Which of the films that contain silicon meets a target ionisation energy

One at a time, 12 films that contain silicon are calculated with PBE in VASP until one reaches an ionisation energy of 4.69 eV, within 0.10 eV. Earlier calculations provide these band gaps for the candidates:

| candidate | crystal structure | film | band gap (eV) |
|---|---|---|---|
| Si2Ge5C3(11-20) | R3m | 6.9 Å | 0.21 |
| Si2SO3(001) | – | 7 Å, S at the surface | 2.88 |
| Si3PbC4(11-20) | P3m1 | 6.5 Å | 0.36 |
| Si5Se2O8(001) | – | 9 Å, Se at the surface | 2.43 |
| TiSiO4(100) | Cmmm | 9.4 Å | 0.66 |
| CdSiN2(11-20) | R3m | 4.8 Å | 0.47 |
| HfTiSi2C4(11-20) | P3m1 | 8.1 Å | 0.96 |
| Si5S2O8(001) | – | 9 Å, S at the surface | 2.91 |
| Si3SnC4(11-20) | P3m1 | 8.1 Å | 0.28 |
| SiGe(001) | Pmma | 16.8 Å, H-capped | 0.84 |
| SiGe4(001) | C2/m | 11.0 Å, H-capped | 1.17 |
| SiO2(100) | P4_2/mnm | 4.2 Å | 4.61 |

For films that contain silicon, earlier results show band gap and ionisation energy mostly rising together. A larger band gap therefore points to a higher ionisation energy.

First calculated is HfTiSi2C4(11-20): 4.02 eV. Below the target. Next is SiGe4(001), whose band gap is larger at 1.17 eV, giving 4.76 eV. With this result, the crystal sought is found after two runs.